Among 15 crystals that contain tin, I looked for one with a density of 3.3 g/cm³, within 0.3 g/cm³, calculating the density with HSE06 in VASP for one candidate at a time. For all candidates the mean atomic mass was already available, as follows:

```
candidate        structure  mean atomic mass (u)
Be2SiSnSb3As            P1                 75.63
SnS2                 I-42d                 60.94
ZrGe2SnO6           P4/mmm                 45.12
Cu2HgSnTe4            Ama2                119.60
TaIrSn        half-Heusler                163.96
Ba3SnO4               Amm2                 74.34
CaSnO3                 R-3                 41.36
TaSn           zinc blende                149.83
Ca2SnO4             I4/mmm                 37.55
SnSeS                   Pc                 76.58
GeSnS4                 I-4                 53.26
Sn3N4               P6_3/m                 58.88
Mg2SiSnAs4             I-4                 61.89
SnTe                   R3m                123.16
Pd3Sn                Fm-3m                109.49
```

Earlier results for crystals that contain tin show that those with a higher mean atomic mass mostly have a higher density. I used this to guide the choice of candidates.

The search began with TaSn, which gave 8.0 g/cm³. The result being too high, the next candidate was SnSeS, which has a lower mean atomic mass (76.58 u). It gave 4.0 g/cm³. A straight line through the last two results puts the target at a mean atomic mass of about 63.76 u. Of the candidates left, Mg2SiSnAs4 comes nearest, at 61.89 u, and it gave 4.0 g/cm³. As the value was too high, I moved to GeSnS4, whose mean atomic mass of 53.26 u is lower. It gave 3.3 g/cm³. This result, 3.3 g/cm³ for GeSnS4, is within the tolerance, so the search ended after four runs.